### Finding the pressure that gives Si5GeC4 (P3m1) a target mean nearest-neighbour distance

At which pressure does the mean nearest-neighbour distance of Si5GeC4 (P3m1) reach 1.8948 Å, within 0.0020 Å? You answer this with r2SCAN calculations in the unnamed plane-wave code. For this task, you pick your runs from 0, 8, 12 and 16 GPa and from nothing else.

At 0 GPa, the first calculation yields 1.9346 Å. So far the result is too high. We know that pressure usually brings the atoms closer together. This tells us which side to search, and the next run uses 12 GPa, which gives 1.9081 Å. From a linear estimate, the target lies at about 18.0 GPa. You run the nearest setting, 16 GPa, which gives 1.8959 Å. The value is within the tolerance, and the search ends after three runs.